The aim was to find the strain along [0001] under uniaxial stress at which the band gap of AlInCu2O4 (P-6m2) reached 0.35 eV, within 0.01 eV. This was answered with PBEsol calculations in VASP 6.6.1. Only the settings -1, 0, +1 and +2 % were available for the runs.

At 0 %, the first run gave 0.50 eV. The result exceeded the target, but a single run gave no direction. A second run at +1 % gave 0.42 eV.

From the last two runs, a linear estimate pointed to about +1.9 %. At +2 %, the nearest setting available, the result was 0.35 eV. This was within the tolerance, and the search ended after three runs.